# Controlling the volume per atom of SiC (P6_3mc) with the biaxial strain in the (0001) plane

The question here is at which biaxial strain in the (0001) plane the volume per atom of SiC (P6_3mc) comes to 10.239 Å³, to within 0.030 Å³. Calculations with LDA in CP2K are used to find it. Calculations can be run only at the settings -1, 0, +1 and +2 %.

We begin at 0 %, which gives 10.075 Å³.
The result is too low. Physics helps with the next choice here: stretching a crystal usually gives it more volume. Following this, we move to +1 %, which gives 10.258 Å³.
This value is close enough to the target, so the search is finished.